This section determines the biaxial strain in its plane at which the film height of Bi3Sb3Te6SeS2 (single layer) equals 7.36 Å to within 0.01 Å, using LDA calculations in VASP. The available runs are restricted to -1.6, -0.8, 0, +0.8 and +1.6 %, and no intermediate settings can be computed.

At +1.6 %, the first calculation yields 7.17 Å. The search began at an extreme of the available settings. The value obtained there was too low, which leaves only settings on one side. Of these, +0.8 % is taken next and gives 7.23 Å. The straight line through the two most recent results meets the target at roughly -0.93 %. At -0.8 %, the nearest setting that can be used, the calculation gives 7.36 Å. This value meets the target of 7.36 Å within the tolerance, and no further run is needed.